Which of the crystals that contain aluminium meets an effective electron mass target

Of 12 crystals that contain aluminium, which reaches an effective electron mass of 0.21 mₑ (tolerance 0.02 mₑ)? Each candidate is calculated in turn with PBEsol in VASP.

Minimum direct gap of each candidate, from earlier calculations:

<table>
<tr><th>candidate</th><th>structure</th><th>minimum direct gap (eV)</th></tr>
<tr><td>Al4Sb3As</td><td>Amm2</td><td>0.43</td></tr>
<tr><td>AlGa3S6</td><td>R3</td><td>1.28</td></tr>
<tr><td>MgAlInO4</td><td>R3m</td><td>2.78</td></tr>
<tr><td>AlB4N5</td><td>R3m</td><td>3.74</td></tr>
<tr><td>Mg2Al3GaO8</td><td>Cm</td><td>3.37</td></tr>
<tr><td>AlSbO4</td><td>P3_121</td><td>2.67</td></tr>
<tr><td>Sc2AlIn2N5</td><td>Cm</td><td>1.86</td></tr>
<tr><td>Rb2Al2Sb2O7</td><td>P-3m1</td><td>3.59</td></tr>
<tr><td>AlInCu2O4</td><td>P2/m</td><td>1.16</td></tr>
<tr><td>AlBiO3</td><td>P-3m1</td><td>1.53</td></tr>
<tr><td>AlGa2N3</td><td>Cc</td><td>2.47</td></tr>
<tr><td>GaAlAs2</td><td>Pm</td><td>0.88</td></tr>
</table>

For crystals that contain aluminium, minimum direct gap and effective electron mass have mostly risen together in earlier results: a larger minimum direct gap, a larger effective electron mass. Candidates are picked accordingly.

For MgAlInO4, calculated first, the result is 0.30 mₑ. Since the value is above the target, AlGa2N3 follows, with its smaller minimum direct gap of 2.47 eV. It gives 0.22 mₑ. This crystal is the one sought. Search complete.